### Worked example: finding the share of Cu replaced by Ag at which CuPSe (Pnma) reaches a chosen density

The task: find the share of Cu replaced by Ag at which CuPSe (Pnma) has a density of 4.95 g/cm³, give or take 0.02 g/cm³. Each trial is a PET-OMat-S calculation run in UPET 0.3.1. Only the settings 0, 25, 50, 75 and 100 % are open to us, so we work with these.

At 75 %, the first calculation gives 5.09 g/cm³. Since the result is too high and one point says nothing about the trend, we also try 50 %. This gives 5.02 g/cm³. A straight line through the last two runs reaches the target at about 25 %. The nearest available setting is 25 %, and it gives 4.95 g/cm³. The result falls within the tolerance, so the search is finished after three runs.

The runs described above are summarised below, from first to last.

| share replaced (%) | density (g/cm³) |
|---|---|
| 75 | 5.09 |
| 50 | 5.02 |
| 25 | 4.95 |